We want the biaxial strain in the (0001) plane at which the mean nearest-neighbour distance of TaWTe2Se2 (P3m1) reaches 2.6447 Å, within 0.0005 Å, and we find it with PBE+D3(BJ) calculations in GPAW 26.7.0. The runs are limited to -1.5, -0.75, 0, +0.75 and +1.5 %, and nothing in between.

Our first try is at +1.5 %, and it comes out at 2.6536 Å.
Right now we are too high. Here the physics helps: stretching a crystal usually moves its atoms apart. That points us to +0.75 %, which gives 2.6499 Å.
A straight line through the last two runs hits the target at about −0.30 %. The nearest setting we can use is 0 %, and it gives 2.6473 Å.
Fitting a straight line to the last two results, we land at roughly −0.75 %. The closest setting is −0.75 %, and there we get 2.6450 Å.
We are within the tolerance now, so we can stop. In total it takes four runs.